**CoSi (CsCl type): setting the surface energy by way of the thickness of a film with (110) faces**

Here the task is to find which thickness of a film with (110) faces gives CoSi (CsCl type) a surface energy of 0.88 J/m², within 0.01 J/m², and PBE calculations in GPAW do the work. Keep in mind, though, that runs are possible at 5.9, 7.9, 9.8 and 11.8 Å and nowhere in between.

We start at 9.8 Å, which gives 0.86 J/m². The value falls short, and with only one point we don't know which way to go. A second run at 5.9 Å gives 0.92 J/m². With the target bracketed by 5.9 Å and 9.8 Å, 7.9 Å is the natural next setting. It gives 0.88 J/m². That result is within the tolerance, and the search ends.